At what strain along [0001] under uniaxial stress is the minimum direct gap of GaInN2 (P3m1) equal to 1.339 eV, within 0.007 eV? We settle this with HSE06@PBE calculations in GPAW 26.7.0. The crystal structures had been relaxed beforehand, using PBEsol. In this set of calculations, runs are possible at -1, -0.5, 0, +0.5 and +1 % and nowhere in between.

The first run, at +0.5 %, gives 1.240 eV.

The value is too low, and one run alone does not show the direction, so we add a run at 0 %. Result: 1.277 eV.

The last two runs, joined by a straight line, point to roughly -0.84 %. We take -1 %, the nearest option, which gives 1.343 eV.

That meets the target, so we stop after three runs.

The following table gathers the runs discussed above and keeps the order in which they were run.

```
strain (%)	minimum direct gap (eV)
0.5	1.240
0	1.277
-1	1.343
```